**A target band gap among crystals that contain aluminium**

Question: which of 13 crystals that contain aluminium has a band gap of 1.0 eV, within 0.2 eV? We calculate the band gap with HSE06@PBE in GPAW 26.7.0, one candidate at a time. The crystal structures were relaxed beforehand with PBE, a different method from the one used here. The table lists the known mean atomic mass of each candidate.

<table>
<tr><th>candidate</th><th>structure</th><th>mean atomic mass (u)</th></tr>
<tr><td>MgHfAl2O6</td><td>Imm2</td><td>35.28</td></tr>
<tr><td>Al3As2P</td><td>Cm</td><td>43.63</td></tr>
<tr><td>YAl3O6</td><td>C2/m</td><td>26.58</td></tr>
<tr><td>Al4As3P</td><td>Cc</td><td>45.46</td></tr>
<tr><td>Al3InSb4</td><td>Pmm2</td><td>85.35</td></tr>
<tr><td>YAl5N6</td><td>P3m1</td><td>25.65</td></tr>
<tr><td>Ba2TaAlO6</td><td>Fm-3m</td><td>57.86</td></tr>
<tr><td>AlGa3P4</td><td>R3m</td><td>45.01</td></tr>
<tr><td>AlGa5In2O12</td><td>P1</td><td>39.86</td></tr>
<tr><td>Al3AsP2</td><td>Pmn2_1</td><td>36.30</td></tr>
<tr><td>AlGa3As3P</td><td>Amm2</td><td>61.49</td></tr>
<tr><td>Ba2NbAlO6</td><td>Fm-3m</td><td>49.05</td></tr>
<tr><td>Al3Ga2InSb6</td><td>C2</td><td>88.81</td></tr>
</table>

In earlier results for crystals that contain aluminium, mean atomic mass and band gap mostly move in opposite directions: a higher mean atomic mass, a smaller band gap. That tells us where to look. First candidate: Al4As3P. Its band gap comes out at 2.1 eV. Too high. So next a crystal with a higher mean atomic mass: Ba2TaAlO6, whose mean atomic mass is 57.86 u. It gives 5.4 eV. Ba2TaAlO6 went the wrong way, against the rule of thumb. The mean atomic mass does not decide everything. We continue. Since that is too high, we pick a crystal with a higher mean atomic mass, namely Al3Ga2InSb6 at 88.81 u. It gives 1.0 eV. That matches the target of 1.0 eV, so this crystal is the one, found after three runs.